# Finding a prescribed effective electron mass within crystals of two elements

Using PBEsol in GPAW, we calculate the effective electron mass of one candidate after another from 10 crystals of two elements until one comes within 0.04 mₑ of 0.40 mₑ. Each candidate's band gap, known from earlier work of this kind, is given in the table that follows.

```
candidate  structure  band gap (eV)
Te8O              C2          0.298
TiO2          P6_222          3.414
Al2Se3            Cc          1.819
AgBr       rock salt          0.479
Ta3N5           Cmcm          1.118
ZrS2          P2_1/c          0.476
Nb2O5           C2/c          2.570
PbF2        fluorite          4.148
GaAs        wurtzite          0.386
Rb2S3         Cmc2_1          1.244
```

For crystals of two elements, previous results indicate that the effective electron mass is mostly larger where the band gap is larger. The search makes use of this when choosing the next crystal.

Starting with Rb2S3, we obtain an effective electron mass of 0.60 mₑ.

That is too high, so the next candidate is a crystal with a smaller band gap: AgBr, whose band gap is 0.479 eV. It gives 0.18 mₑ.

The last two results, taken on a straight line, point to a band gap of about 0.880 eV. We therefore take Ta3N5, whose band gap of 1.118 eV is nearest, and obtain 0.39 mₑ.

Since this agrees with 0.40 mₑ, the crystal sought has been found, after three runs.